This search covers 9 crystals of space group F-43m. The target is a density of 4.196 g/cm³, with a tolerance of 0.200 g/cm³, and I calculate the candidates singly with SCAN in VASP. The following table lists the known mean atomic mass for each candidate.

| candidate | mean atomic mass (u) |
|---|---|
| Li2AlAg | 37.2 |
| BeWO4 | 42.8 |
| BaSrHfSnO6 | 61.8 |
| KGaHg2 | 127.5 |
| BaSrHfPbO6 | 70.7 |
| SiGeO4 | 27.5 |
| TiSiO4 | 23.3 |
| BaSrHfNbO6 | 59.2 |
| LaTiAlPbO6 | 51.7 |

For crystals of space group F-43m, the density is mostly higher where the mean atomic mass is higher, according to earlier results. This guided my choice. The first candidate is SiGeO4, with a density of 2.446 g/cm³. The value is too low. So the next pick is LaTiAlPbO6, whose mean atomic mass is higher, at 51.7 u. It gives 7.515 g/cm³. A straight line through the last two results puts the target at a mean atomic mass of about 35.9 u. Of the remaining candidates, Li2AlAg comes nearest (37.2 u), and it gives 4.142 g/cm³. This is the crystal I was looking for, so the search ends after three runs.